### How to pick, from crystals that contain aluminium, a crystal with a given shear modulus

Suppose we need a crystal with a shear modulus of 130 GPa, within 2 GPa, and we have 11 crystals that contain aluminium to choose from. The shear modulus is calculated with PET-OMat-S in UPET, one candidate at a time. For each candidate we also know the formation energy from previous calculations. These values are collected in the following table.

| candidate | structure | formation energy (eV/atom) |
|---|---|---|
| AlCu7Ag8 | P3m1 | 0.070 |
| AlAgSeS | Cc | -0.695 |
| YSc2AlN4 | I4/mmm | -1.577 |
| AlGa2AsP2 | I-4m2 | -0.453 |
| Zr2MnAl | Heusler | -0.204 |
| Ti2AlPt2P | R3m | -0.876 |
| AlGa2BiP4 | Pm | -0.188 |
| Al4GaInB2P8 | Pm | -0.336 |
| Al4P3N | P-43m | -0.662 |
| LiAl3Ni12 | P4/mmm | -0.315 |
| Al6Pt3Ir | P3m1 | -0.953 |

Earlier results for crystals that contain aluminium show that those with a higher formation energy mostly have a lower shear modulus, and we can use this to guide our choice.

A first calculation for Al6Pt3Ir gives 73 GPa.

That falls short of the target, so we move to a lower formation energy and calculate YSc2AlN4 (-1.577 eV/atom). The result is 131 GPa.

Since this result falls within the tolerance, we have found the crystal that matches 130 GPa, after two runs.